Among 14 films that contain carbon, a crystal with an electron affinity within 0.10 eV of 1.88 eV is sought. Each candidate is calculated in turn with PBE, using the unnamed code.

Earlier calculations give the band gap for every candidate, as shown in the following table.

| candidate | crystal structure | film | band gap (eV) |
|---|---|---|---|
| KCaCO3F(11-20) | P-6m2 | 10.3 Å | 3.962 |
| SiGe6C(11-20) | P3m1 | 3.9 Å | 0.491 |
| GeSn4C3(11-20) | P3m1 | 3.8 Å | 0.632 |
| CoAuSe2C2(010) | Pc | 5.6 Å | 0.155 |
| SnC(11-20) | P3m1 | 3.6 Å | 0.327 |
| GeC(10-10) | wurtzite | 16.9 Å, H-capped | 2.473 |
| NbSiC2(11-20) | P3m1 | 4.8 Å | 0.359 |
| Si3Ge2Sn2C3(11-20) | R3m | 3.6 Å | 0.758 |
| SiGe2Sn3C6(010) | Cm | 10.2 Å | 0.587 |
| Si3Ge4Sn2C(010) | Cm | 3.9 Å | 0.661 |
| ZrCdSeC(11-20) | P3m1 | 6.0 Å | 1.021 |
| Si3Ge3Sn2C2(010) | Cm | 3.8 Å | 0.821 |
| SiSnC2(11-20) | P6_3mc | 8.4 Å | 0.384 |
| Si3PbC4(11-20) | P3m1 | 6.5 Å | 0.364 |

Among films that contain carbon, a larger band gap has mostly gone with a smaller electron affinity in earlier results, and the search uses this as a guide. The first candidate is SnC(11-20), with an electron affinity of 3.72 eV. Being above the target, this calls for a larger band gap. GeC(10-10), at 2.473 eV, gives 1.85 eV. This crystal meets the target of 1.88 eV within the tolerance, and the search stops.